The question is at which biaxial strain in its plane the film height of WTeSe (single layer) reaches 3.47 Å, to within 0.01 Å. We answer it by calculation with PBEsol in VASP. It is worth stating the constraint explicitly: the only settings available for runs are -2, -1, 0, +1 and +2 %.

The first calculation is done at 0 %. It gives 3.49 Å.

The value is above the target. With a single point the direction is not yet known, so a second run follows at +1 %. It gives 3.47 Å.

The result is close enough to the target of 3.47 Å, and no further runs are needed.